# On the pressure required for a chosen volume per atom in YGe2SbTe5 (P3m1)

Using VASP at the rev-vdW-DF2 level, we search for the pressure at which YGe2SbTe5 (P3m1) attains a volume per atom of 27.923 Å³, to within 0.100 Å³. No settings other than 0, 1, 2 and 4 GPa were included in the calculations.

An initial run at 0 GPa yields 30.278 Å³. The present value is too high. Because pressure lowers the volume per atom, the appropriate next setting is 2 GPa, and this yields 28.997 Å³. A straight line through the last two runs reaches the target at approximately 3.7 GPa. The nearest available setting, 4 GPa, gives 27.984 Å³. At 4 GPa, the value of 27.984 Å³ lies within tolerance, concluding the search after three runs.